Searching among crystals of space group I-4m2 for a chosen longitudinal speed of sound

Which of 10 crystals of space group I-4m2 reaches a longitudinal speed of sound of 5.9 km/s, within 0.2 km/s? To answer this, I computed the longitudinal speed of sound of one candidate at a time with SevenNet-l3i5 in SevenNet 0.13.0.

Earlier calculations provide the volume per atom for each of the candidates. These values are collected in the table below.

```
candidate    volume per atom (Å³)
ZnCd2Se3                    27.73
Si2Ge3C                     18.47
HfSi2SnO8                   11.00
In3As2P                     28.60
ZrSi2SnO8                   11.18
AlCuPt2                     14.41
Si9Sn                       21.78
BaCuIrAs2                   21.50
Al3Ga2In2P7                 22.37
TiSi2SnO8                   10.46
```

Within crystals of space group I-4m2, earlier calculations show that the longitudinal speed of sound mostly moves against the volume per atom, such that a larger volume per atom means a lower longitudinal speed of sound. The search followed this trend. I started the search with Si9Sn, whose longitudinal speed of sound came out as 6.8 km/s. This is too high, so I turned to a crystal with a larger volume per atom: Al3Ga2In2P7, whose volume per atom is 22.37 Å³. It gave 5.8 km/s. This crystal is therefore the one I was looking for.